# A target effective hole mass among crystals that contain selenium

We search 14 crystals that contain selenium for an effective hole mass of 0.12 mₑ, within 0.02 mₑ, calculating one candidate after another with TPSS in VASP 6.6.1. Earlier calculations provide the minimum direct gap for every candidate, listed in the following table.

\begin{tabular}{lr}
\hline
candidate & minimum direct gap (eV) \\
\hline
MgPb2Se2S (P3m1) & 0.78 \\
ZnSe (zinc blende) & 1.46 \\
Zn3Te2Se (Imm2) & 1.23 \\
Mg2HgSeS2 (P3m1) & 0.79 \\
CdSe (wurtzite) & 0.77 \\
CdPbSe2 (R-3m) & 0.84 \\
Mg2AlAgSe4 (I-42m) & 2.01 \\
Bi2Sb2Te5Se (Pm) & 0.48 \\
Mg3Te2Se (Imm2) & 2.38 \\
Hf2SeN2 (P-3m1) & 1.88 \\
MgCd2Se2S (P3m1) & 1.06 \\
HfSe2 (Pca2\_1) & 1.20 \\
MgHgTeSe (R3m) & 0.37 \\
Cd3Te2Se (Imm2) & 0.67 \\
\hline
\end{tabular}

Among crystals that contain selenium, a larger minimum direct gap has mostly gone with a larger effective hole mass in earlier results. That guides which candidate we try.

First up is ZnSe, which gives 0.25 mₑ. Too high, which points to a smaller minimum direct gap. Zn3Te2Se, at 1.23 eV, gives 0.22 mₑ. A linear estimate through the last two points suggests a minimum direct gap near 0.46 eV. Bi2Sb2Te5Se, with 0.48 eV, is the nearest candidate left, and it gives 0.26 mₑ. Bi2Sb2Te5Se broke the pattern and moved away from the target. Minimum direct gap is only a guide, and we continue the search. Since that is too high, we choose MgHgTeSe, with a smaller minimum direct gap of 0.37 eV, and obtain 0.12 mₑ. So this crystal is the one we were looking for.